I searched for the strain along [100] under uniaxial stress at which the minimum direct gap of Si3SnO8 (Cmmm) comes to 3.375 eV, with a tolerance of 0.009 eV, running PBEsol in VASP 6.6.1. I can only run the calculations at -1.2, 0, +1.2 and +2.4 %, so the answer has to come from one of those settings.

I started at 0 % and got 3.325 eV.

The value is below the target, and with a single point I can't tell the direction, so I tried +2.4 % next, which gives 3.203 eV.

Linearly, the last two runs point to about −1.0 %. I used −1.2 %, the nearest available setting, which comes out at 3.380 eV.

Since this is within the tolerance, I ended the search here.